## Lattice parameter a of GeSn (zinc blende) as a function of share of Sn replaced by Si

This search determines the share of Sn replaced by Si that brings the lattice parameter a of GeSn (zinc blende) to 5.8130 Å (tolerance 0.0300 Å). Each run is a PBE calculation in VASP 6.6.1. Runs are available only at 0, 25, 50, 75 and 100 %.

A first calculation at 25 % yields 6.0536 Å. Since the result lies above the target and the direction of change is not yet known, a second run follows at 0 %: 6.2138 Å. Since the value moved away from the target, 75 % on the other side comes next and yields 5.7452 Å. Since the runs at 25 % and 75 % bracket the target, 50 % is tried next and gives 5.8985 Å. Neither 50 % nor 75 % gives a result within the tolerance, although the target of 5.8130 Å falls between them. These are neighbouring settings, so no other choice remains. The closest result is 5.7452 Å, for 75 %, and a straight line between the two points reaches the target at about 64 %.